The task is to find, among 8 films with (11-20) faces that contain aluminium, a crystal whose work function is 3.53 eV within 0.03 eV. I run PBE in VASP for one candidate after another.

For each candidate, the mean nearest-neighbour distance is known from earlier work, and I collect the values in the following table.

| candidate | crystal structure | film | mean nearest-neighbour distance (Å) |
|---|---|---|---|
| Al5In2(11-20) | R-3m | 7.7 Å | 2.8219 |
| AlCuAg(11-20) | R3m | 4.3 Å | 2.5368 |
| LaAl2Ge2(11-20) | P-3m1 | 6.5 Å | 2.6579 |
| Al2InAg3(11-20) | – | 9 Å, In at the surface | 2.7698 |
| Al2GaAg3(11-20) | – | 9 Å, Ga at the surface | 2.7295 |
| MgAl(11-20) | R-3m | 9.1 Å | 2.8873 |
| AlCoAg(11-20) | P3m1 | 7.0 Å | 2.4777 |
| AlGaBiAs(11-20) | R3m | 6.5 Å | 2.5599 |

Earlier results for films with (11-20) faces that contain aluminium show that those with a larger mean nearest-neighbour distance mostly have a smaller work function. I use this to choose the next candidate.

1. The first candidate is AlCoAg(11-20), and its work function comes out as 4.27 eV.
2. Since the value is too high, I move to Al2InAg3(11-20), whose mean nearest-neighbour distance is larger at 2.7698 Å. The result is 3.92 eV.
3. I need a lower value, so I go to a crystal with a larger mean nearest-neighbour distance. For MgAl(11-20), with 2.8873 Å, I get 3.51 eV.

This is the crystal I was looking for, so the search ends after three runs.